Screening crystals of space group R3m that contain nitrogen for a wanted value of density

Problem: which of 14 crystals of space group R3m that contain nitrogen has a density of 5.610 g/cm³, within 0.100 g/cm³? I calculate the density with PET-OMAD-S+D3(BJ) in UPET 0.3.1, one candidate at a time.

Known in advance is the mean atomic mass of each candidate, as follows.

```json
[
  {"candidate": "MgGeN2", "mean atomic mass (u)": 31},
  {"candidate": "ScAl2GaN4", "mean atomic mass (u)": 28},
  {"candidate": "YGa2InN4", "mean atomic mass (u)": 50},
  {"candidate": "YSc2GaN4", "mean atomic mass (u)": 38},
  {"candidate": "MgSnN2", "mean atomic mass (u)": 43},
  {"candidate": "MgSiN2", "mean atomic mass (u)": 20},
  {"candidate": "Sc2GaIn2N5", "mean atomic mass (u)": 46},
  {"candidate": "Y2Al2In3N7", "mean atomic mass (u)": 48},
  {"candidate": "Zn2NCl", "mean atomic mass (u)": 45},
  {"candidate": "Al6GaN7", "mean atomic mass (u)": 24},
  {"candidate": "Al4In3As6N", "mean atomic mass (u)": 65},
  {"candidate": "YAl2InN4", "mean atomic mass (u)": 39},
  {"candidate": "ScGaIn2N4", "mean atomic mass (u)": 50},
  {"candidate": "Y2ScGaN4", "mean atomic mass (u)": 44}
]
```

Earlier results for crystals of space group R3m that contain nitrogen show that those with a higher mean atomic mass mostly have a higher density. I use this to choose the next candidate.

My first choice is ScGaIn2N4, which gives 7.446 g/cm³. Too high. I move to a lower mean atomic mass and choose MgGeN2 (31 u), which gives 4.426 g/cm³. A straight line through the last two results puts the target at a mean atomic mass of about 38 u. Of the crystals left, YSc2GaN4 comes nearest (38 u), and it gives 5.652 g/cm³. With this I have found the crystal for the target of 5.610 g/cm³ after three runs.